Films that contain sodium with a prescribed ionisation energy

Calculations with HSE06@PBE in GPAW, one candidate at a time, are to find which of 9 films that contain sodium has an ionisation energy of 7.8 eV within 0.2 eV. Before these calculations, the structures were relaxed with r2SCAN.

For each candidate the band gap is known from earlier calculations and appears in the following table.

```
candidate       crystal structure    film  band gap (eV)
Na2HfZnO4(010)               C2/m   7.8 Å           3.23
Na3SbS4(001)                I-43m  17.8 Å           3.10
NaBiF6(001)                 Fm-3m   8.6 Å           5.41
NaTaN2(11-20)                R-3m   4.7 Å           1.73
K2NaAlF6(110)               Fm-3m   5.7 Å           7.42
NaYS2(11-20)                 R-3m   9.8 Å           3.04
NaLuSeS(100)               I4_1md  11.2 Å           3.29
NaBF4(001)                   Cmcm  10.3 Å          10.05
NaSbO2(001)                  C2/c   8.7 Å           2.85
```

In films that contain sodium, as earlier results show, the ionisation energy mostly rises with the band gap, being higher where the band gap is larger, and the choice follows this. First, NaYS2(11-20) is calculated, giving 5.4 eV. This result is too low, so a crystal with a larger band gap is taken next: NaBiF6(001), with a band gap of 5.41 eV. It gives 11.9 eV. Drawn through the last two results, a straight line meets the target at a band gap of about 3.92 eV. Nearest among those left is NaLuSeS(100), at 3.29 eV. It yields 5.8 eV. After three runs, the search closes without a match. The guiding rule and the data gathered point to a band gap between 3.29 eV and 5.41 eV, but none of the remaining candidates lies there. The nearest value obtained was that of NaLuSeS(100), at 5.8 eV.